## Screening of crystals that contain selenium for a given minimum direct gap

Among 11 crystals that contain selenium, one with a minimum direct gap of 2.51 eV (tolerance 0.09 eV) is sought. Candidates are calculated one by one using mBJ in VASP 6.6.1. All structures were first relaxed with PBEsol and then used as input. The mean atomic mass is already known for all candidates and is listed as follows.

```
candidate           mean atomic mass (u)
Ge4SnTe2Se3 (R3m)                     90
Zn2Cd3Se2S3 (R3m)                     72
Zn7Se6S (Imm2)                        69
VBiSe4 (Cmcm)                         96
Si3GeAs4SeO (P1)                      55
ZrHf3Se8 (P-42m)                     105
Cd2TeSe (P-4m2)                      108
Mg3PbSe4 (P-43m)                      74
Mg4TeSeS2 (P3m1)                      46
ZnSe (zinc blende)                    72
K2SnSe3 (P-1)                         72
```

The choice of candidates follows a trend seen earlier for crystals that contain selenium. Where the mean atomic mass is higher, the minimum direct gap is mostly smaller.

The search begins with ZnSe, for which the result is 2.87 eV. This is too high, so a crystal with a higher mean atomic mass is next: Mg3PbSe4, with 74 u. It gives 2.56 eV. The value agrees with 2.51 eV within tolerance, which identifies this crystal as the one being searched for.